**Locating a wanted elastic constant C44 among crystals that contain tellurium**

One candidate at a time, rVV10 calculations in VASP give the elastic constant C44 of 12 crystals that contain tellurium, with the aim of reaching 5.26 GPa within 0.40 GPa. The following table lists the formation energy of each candidate, taken from earlier calculations.

```
candidate         formation energy (eV/atom)
ZrWTe2S2 (P-6m2)                       -0.60
ScSiTe3 (P-31m)                        -0.63
WTe2 (P6_3/mmc)                         0.04
Ga4TeSeS2 (P3m1)                       -0.54
Ga4TeSe3 (P3m1)                        -0.47
WTe2 (R3m)                              0.04
WMoTe4 (P-6m2)                         -0.07
ZrTeSe (P6_3mc)                        -0.95
Ga2Te2Se (R-3m)                        -0.20
MoTe2 (P6_3/mmc)                       -0.17
WTeSe (P6_3mc)                         -0.18
W3MoTe8 (P-6m2)                        -0.02
```

The search is guided by earlier results for crystals that contain tellurium, in which those with a higher formation energy mostly also have a higher elastic constant C44. The search starts with ZrWTe2S2, which gives an elastic constant C44 of 12.31 GPa. With the value too high, a candidate with a lower formation energy follows. ZrTeSe, whose formation energy is -0.95 eV/atom, gives 5.06 GPa. This crystal is the one that was looked for, and the search ends after two runs.